Tuning the volume per atom of TaVMoO8 (Cm) by pressure

For TaVMoO8 (Cm), the volume per atom should reach 13.40 Å³, give or take 0.04 Å³. The setting varied is the pressure, and each run uses MACE-MPA-0 in MACE 0.3.16. Runs are available only at the following settings: 0, 2.5, 5, 7.5 and 10 GPa.

Starting at 0 GPa, the calculation gives 13.89 Å³. Going to 2.5 GPa is the natural next step, because the value is too high and pressure lowers the volume per atom. The run at 2.5 GPa gives 13.62 Å³. Drawing a straight line through the last two results puts the target near 4.5 GPa. The closest setting on offer is 5 GPa, and it gives 13.40 Å³. The result lies within the tolerance, and the search is finished.